Which of 12 crystals of four elements has a density of 5.07 g/cm³, within 0.20 g/cm³? I calculated the density with rVV10 in the unnamed plane-wave code, one candidate at a time. The table below gives the known mean atomic mass of every candidate.

| candidate | structure | mean atomic mass (u) |
|---|---|---|
| ScGaGe2Se5 | P3m1 | 72.75 |
| CaCdPF | P4/nmm | 50.62 |
| TiTaTe2Se2 | P-6m2 | 106.99 |
| InSnPBr | R3m | 86.10 |
| TaSnTeSe3 | P3m1 | 110.70 |
| ScGe2SbTe5 | P3m1 | 105.55 |
| Ba3HfTi2O9 | Cmm2 | 55.35 |
| Al4TeSeS2 | P3m1 | 47.33 |
| TaMoTeSe3 | P3m1 | 106.90 |
| Ba2TiSnO6 | P4/mmm | 53.72 |
| AlB2AsN2 | Cm | 25.26 |
| PtSiSnC | P3m1 | 88.47 |

Among crystals of four elements, earlier results show that those with a higher mean atomic mass mostly have a higher density. I used this to guide the choice. For the first candidate, Al4TeSeS2, the density is 3.10 g/cm³. Since the result is too low, the next candidate has a higher mean atomic mass. I chose InSnPBr (86.10 u), which gives 5.11 g/cm³. This crystal meets the target of 5.07 g/cm³, and I ended the search here.